Among 11 crystals that contain germanium, I looked for one with an effective hole mass of 1.231 mₑ to within 0.060 mₑ. The calculations were done with SCAN in VASP 6.6.1, one candidate at a time. From earlier calculations, the band gap of each candidate is already known. Here they are:

```
candidate           band gap (eV)
La6Ag2SiGeS14 (P3)          2.276
SiGeSn2O8 (Pmmm)            1.776
ZrGe2SnO8 (Cmmm)            2.399
Sc2Au2GeSn (P-4m2)          0.426
Hf4NiPt3Ge4 (R3m)           1.006
HfSi4GeC6 (P3m1)            1.018
MgCdGe2As4 (I-4)            0.580
Si2GeC3 (P6_3mc)            2.225
CsGeI2Br (P4/mmm)           0.516
Si2GeSnO8 (Cmmm)            3.285
SiGe (wurtzite)             0.664
```

In earlier results for crystals that contain germanium, the ones with a larger band gap were mostly also the ones with a larger effective hole mass, and that guided the order of the search.

1. I started with HfSi4GeC6, which gave 0.603 mₑ.
2. That is too low, so the next candidate has a larger band gap: Si2GeC3, with 2.225 eV. It gave 0.549 mₑ.
3. The result for Si2GeC3 did not follow the rule of thumb and moved away from the target. The band gap is clearly not the only thing that matters, so I kept going. Since the result is below the target, I moved to a larger band gap and took Si2GeSnO8 (3.285 eV), which gave 1.345 mₑ.
4. The result lies above the target. The next candidate was ZrGe2SnO8, with a smaller band gap of 2.399 eV, and it gave 1.565 mₑ.
5. Against the rule of thumb, ZrGe2SnO8 took the result further from the target. So the band gap is only part of the picture, and the search continues. Since the result is above the target, I moved to a smaller band gap and took La6Ag2SiGeS14 (2.276 eV), which gave 1.193 mₑ.

Since that is close enough to 1.231 mₑ, this crystal is the one the search was meant to find, and the search ends after five runs.